We ask at which biaxial strain in the (100) plane the mean nearest-neighbour distance of Sr2Cu3O5 (Immm) reaches 2.0522 Å within 0.0020 Å, and answer this with PET-OMAD-S calculations in UPET. We compute this quantity only at -3, -2, -1 and 0 %.

The search begins at -2 %, which yields 2.0374 Å.

The value so far is too low. Since stretching a crystal usually moves its atoms apart, the next run uses -1 %, which gives 2.0522 Å.

This run satisfies the tolerance and completes the search.